We have 14 crystals that contain cadmium. We want one whose density is 4.3 g/cm³, give or take 0.2 g/cm³. The density comes from MACE-MPA-0 calculations in MACE, one crystal after another.

Known in advance: the mean atomic mass of each candidate. Here it is:

\begin{tabular}{lrr}
\hline
candidate & structure & mean atomic mass (u) \\
\hline
Zn3CdTe2Se2 & Pm & 90.2 \\
Mn2ZnCdTe4 & Pm & 99.8 \\
CdAuSn8 & C222 & 125.9 \\
CdZnS2 & Cm & 60.5 \\
YCdBrO2 & P2\_1/m & 62.6 \\
CrCd2O4 & I4/mmm & 48.7 \\
CdPb2TeSe2 & Imm2 & 135.4 \\
CdHg4Te4Se & R-3m & 150.4 \\
Cd7Se5S2 & R3m & 89.0 \\
Ga2Cd3SnO8 & Cm & 51.7 \\
Al2CdS4 & spinel & 42.1 \\
Mg3Zn4CdO8 & P3m1 & 35.9 \\
MgCdS2 & R3m & 50.2 \\
CaCdSn2O6 & R3 & 48.6 \\
\hline
\end{tabular}

Among crystals that contain cadmium, earlier results link mean atomic mass and density: those with a higher mean atomic mass mostly have a higher density. This helps us pick.

1. We start with Al2CdS4. The result is 3.5 g/cm³.
2. Since the result is too low, we choose a crystal with a higher mean atomic mass. This is CdZnS2, at 60.5 u. Its result is 4.4 g/cm³.

That matches the target. The search stops here.